The question addressed here is which of 8 crystals that contain oxygen has a density of states near the Fermi level of 0.042 states/eV per atom, within 0.010 states/eV per atom. The density of states near the Fermi level is calculated with PBE+U in GPAW for one candidate at a time. For all candidates the mean atomic mass is known in advance, as the following table shows.

| candidate | structure | mean atomic mass (u) |
|---|---|---|
| CoO | rock salt | 37.5 |
| CuWO3 | cubic perovskite | 59.1 |
| CdO | rock salt | 64.2 |
| Ti2GeO | Cmmm | 46.1 |
| GaCuSO | P3m1 | 45.3 |
| GaCuSeO | P3m1 | 57.1 |
| FeO | rock salt | 35.9 |
| GaCuTeO | P3m1 | 69.2 |

The choice of candidates is guided by earlier results for crystals that contain oxygen, in which the density of states near the Fermi level is mostly lower where the mean atomic mass is higher. The first candidate is GaCuSO, and its density of states near the Fermi level is calculated to be 0.296 states/eV per atom. Because the value exceeds the target, Ti2GeO is tried next, since its mean atomic mass of 46.1 u is higher. It returns 0.393 states/eV per atom. This result for Ti2GeO departs from the expected trend and moves away from the target, a sign that other factors besides the mean atomic mass play a part. The search is therefore continued. Because the value exceeds the target, GaCuSeO is tried next, since its mean atomic mass of 57.1 u is higher. It returns 0.378 states/eV per atom. Since this is too high, a crystal with a higher mean atomic mass is taken next: CdO, with a mean atomic mass of 64.2 u, which gives 0.044 states/eV per atom. It follows that this is the crystal being looked for, found after four runs.